Which of 8 films that contain nickel has a minimum direct gap of 0.40 eV, within 0.04 eV? We calculate the minimum direct gap with PBEsol in the unnamed code, one candidate after another. The following table shows the mean nearest-neighbour distance of each candidate, taken from earlier calculations.

```
candidate,crystal structure,film,mean nearest-neighbour distance (Å)
TiNiGe(110),half-Heusler,11.9 Å,2.376
MgNiO3(0001),R-3,4.5 Å,1.866
BaNiO3(11-20),P6_3mc,11.2 Å,2.015
BaNiF6(11-20),–,"11 Å, F at the surface",1.902
NiP2(001),Pa-3,5.4 Å,2.134
LaNiBi(110),half-Heusler,9.4 Å,2.636
Y2ZnNiO6(11-20),R-3,8.1 Å,1.940
SrNiO3(10-10),P6_3mc,13.9 Å,1.998
```

Among films that contain nickel, a larger mean nearest-neighbour distance mostly goes with a smaller minimum direct gap, according to earlier results. The search uses this to pick the next candidate.

The search starts at TiNiGe(110), whose minimum direct gap is 0.20 eV. To bring the result up, we take a crystal with a smaller mean nearest-neighbour distance, namely NiP2(001) at 2.134 Å. Its result is 0.43 eV. We reach the target with NiP2(001), at 0.43 eV, after two runs.